### Which pressure gives SnF4 (C2/c) the wanted minimum direct gap

At what pressure does the minimum direct gap of SnF4 (C2/c) reach 2.84 eV, within 0.01 eV? Calculations with rVV10 in the unnamed plane-wave code answer this. Runs are available only at 0, 1, 2, 3 and 4 GPa.

First run: 2.76 eV at 0 GPa.

The first run sat at the edge of the available settings. It came out too low. Settings on only one side are left to try. The run with 2 GPa gives 2.81 eV.

The next setting comes from a straight line through the last two runs, which gives about 3.2 GPa. The nearest available choice is 3 GPa. The run there gives 2.84 eV.

The result meets the target within the tolerance. No further runs are needed.